This section searches 10 crystals of three elements for a density of 6.56 g/cm³ ± 0.20 g/cm³. Calculations use PET-OMat-S in UPET, one candidate at a time.

The following table lists the known mean atomic mass of each candidate.

<table>
<tr><th>candidate</th><th>structure</th><th>mean atomic mass (u)</th></tr>
<tr><td>LaAuGe</td><td>P6_3mc</td><td>136.2</td></tr>
<tr><td>InB3N4</td><td>P-6m2</td><td>25.4</td></tr>
<tr><td>YScN2</td><td>C2/m</td><td>40.5</td></tr>
<tr><td>CsHgF3</td><td>cubic perovskite</td><td>78.1</td></tr>
<tr><td>HfSnO4</td><td>P4/mmm</td><td>60.2</td></tr>
<tr><td>Ga3AlAs4</td><td>I-42m</td><td>67.0</td></tr>
<tr><td>MgMnS2</td><td>Cm</td><td>35.8</td></tr>
<tr><td>TiGeSb</td><td>P4/nmm</td><td>80.8</td></tr>
<tr><td>VNi3Si8</td><td>Cmmm</td><td>37.6</td></tr>
<tr><td>Mg6Sb3As</td><td>R-3m</td><td>58.6</td></tr>
</table>

Trend used for selection, valid for crystals of three elements: a higher mean atomic mass usually goes with a higher density, according to earlier results.

The search starts with Mg6Sb3As, which gives 3.46 g/cm³.

The value is too low. LaAuGe, whose mean atomic mass is higher at 136.2 u, is calculated next and gives 9.41 g/cm³.

The value is too high. TiGeSb, whose mean atomic mass is lower at 80.8 u, is calculated next and gives 7.01 g/cm³.

Fitting a straight line to the last two points gives a mean atomic mass of about 70.4 u. Ga3AlAs4, at 67.0 u, is the nearest match left. It yields 4.68 g/cm³.

A straight line through the last two results puts the target at a mean atomic mass of about 78.1 u. Of the candidates left, CsHgF3 comes nearest, at 78.1 u, and it gives 6.35 g/cm³.

The search ended without a match. Based on the results so far and the rule that guided the search, the wanted crystal should have a mean atomic mass between 78.1 u and 80.8 u. None of the untried candidates lies in that range. The closest result was that of CsHgF3, at 6.35 g/cm³.